## A target density of states near the Fermi level among crystals that contain oxygen

Below, 12 crystals that contain oxygen are examined one at a time until one has a density of states near the Fermi level within 0.02 states/eV per atom of 0.39 states/eV per atom. Each density of states near the Fermi level is calculated with LDA+U in GPAW. All crystal structures were first relaxed with PBE, and the calculations were then done on those structures.

Before the search, we already know the mean atomic mass of each candidate, as listed below.

| candidate | mean atomic mass (u) |
|---|---|
| ZnCuSO (Pmmm) | 44 |
| LaCoSO2 (Pmm2) | 52 |
| RuBiO3 (R3m) | 72 |
| VWO4 (Cmmm) | 50 |
| CuPt2O3 (I4/mmm) | 84 |
| Sr2VInO6 (P4/mmm) | 44 |
| Mn2SbAsO6 (R3m) | 40 |
| Li4FeCuO4 (P2/m) | 21 |
| GaCuO2 (R3m) | 41 |
| LaTiBi2O6 (P3m1) | 70 |
| NaNb2FeO6 (P4/mmm) | 36 |
| LaTiFe2O6 (P3m1) | 39 |

We rely on a trend seen in earlier results for crystals that contain oxygen. Those with a higher mean atomic mass mostly have a higher density of states near the Fermi level. First we calculate CuPt2O3, which gives 0.55 states/eV per atom. The value is too high, which points to a lower mean atomic mass. The next choice, LaTiBi2O6 at 70 u, yields 0.43 states/eV per atom. The result lies above the target, so the search moves to a lower mean atomic mass. VWO4, at 50 u, gives 0.23 states/eV per atom. Too low. Moving to a higher mean atomic mass, the search takes LaCoSO2, at 52 u, which returns 0.27 states/eV per atom. The search ends here without a match. Judging by the results so far and the rule that guided the search, the crystal we are looking for should have a mean atomic mass between 52 u and 70 u, but none of the candidates not yet computed falls in that range. The closest result came from LaTiBi2O6, at 0.43 states/eV per atom.